## Choosing the thickness of a film with (0001) faces for Ga2O3 (R-3c) to reach a set band gap

This search looks for the thickness of a film with (0001) faces that brings the band gap of Ga2O3 (R-3c) to 3.15 eV, with a tolerance of 0.02 eV, using PBEsol calculations run in Quantum ESPRESSO. The available settings for this search are 6.7, 9, 11.2 and 13.4 Å, so the answer has to be taken from these alone.

We begin at 9 Å, which yields 2.91 eV. The value is below the target. Since one run alone does not indicate the direction, we try 13.4 Å, which gives 2.81 eV. The result went in the wrong direction, so we try 6.7 Å on the opposite side, which yields 3.14 eV. This is within the tolerance of the target, so the search ends here.